Using PET-OMat-S+D3(BJ) in UPET, we searched for the biaxial strain in the (0001) plane giving an in-plane stress of 7.0 GPa for MgZnSiGeO6 (R3), to within 1.0 GPa. The available runs covered -3, -1.5, +1.5 and +3 % and no other settings.

The first run, at -1.5 %, gave -7.6 GPa. So far the value had been too low. As more stretching needs more tensile stress, the search continued at +1.5 %, where the result was 6.8 GPa. That result lay close enough to the target of 7.0 GPa, so no further runs were made.